Which of 13 silver-doped crystals has a change in volume per atom of 0.443 %, within 0.100 %? Runs with PET-OMat-S in UPET test one candidate at a time. The candidates and their distance to the site's neighbours, as known from earlier calculations, are as follows.

\begin{tabular}{lrrr}
\hline
candidate & crystal structure & defect & mean distance to neighbours (Å) \\
\hline
PtRu & P4/mmm & Ag-doped, −1.6\% biaxial strain in the (001) plane, cell of 32 atoms & 2.78 \\
Ni2Si & Pnma & Ag-doped, cell of 24 atoms & 2.64 \\
Al3CuPt & P3m1 & Ag-doped, +2\% biaxial strain in the (0001) plane, cell of 45 atoms & 2.74 \\
Cu & fcc & Ag-doped, cell of 27 atoms & 2.61 \\
ZnAl & WC type & Ag-doped, cell of 36 atoms & 2.86 \\
In7Pt3 & Im-3m & Ag-doped, cell of 40 atoms & 2.89 \\
CoRh & R-3m & Ag-doped, cell of 32 atoms & 2.68 \\
Fe2PtRu & P4/mmm & Ag-doped, cell of 32 atoms & 2.73 \\
TiReSi & P-62m & Ag-doped, cell of 27 atoms & 2.52 \\
HgS & zinc blende & Ag-doped, cell of 54 atoms & 2.54 \\
NaZnSb & P4/nmm & Ag-doped, cell of 24 atoms & 2.88 \\
MgCu2GeTe4 & I-42m & Ag-doped, cell of 40 atoms & 2.77 \\
CoNi2RuSi8 & Cmmm & Ag-doped, cell of 24 atoms & 2.54 \\
\hline
\end{tabular}

Among silver-doped crystals, a larger distance to the site's neighbours mostly goes with a smaller change in volume per atom, according to earlier results. We use this to choose the next candidate.

First candidate: Ag-doped Ni2Si. Its change in volume per atom comes out at 3.219 %. Too high. So the next candidate has a larger distance to the site's neighbours. This is Ag-doped In7Pt3, at 2.89 Å. Result: -0.498 %. A straight line through the last two results puts the target at a distance to the site's neighbours of about 2.83 Å. Closest among those left is Ag-doped ZnAl (2.86 Å), which gives 0.060 %. The result is too low. Next is a crystal with a smaller distance to the site's neighbours: Ag-doped PtRu, with 2.78 Å. It gives 0.740 %. Status after four runs: no crystal found. The wanted distance to the site's neighbours lies between 2.78 Å and 2.86 Å, according to the data and the search rule. No candidate left to try has a distance to the site's neighbours in this window. The closest result came from Ag-doped PtRu (0.740 %).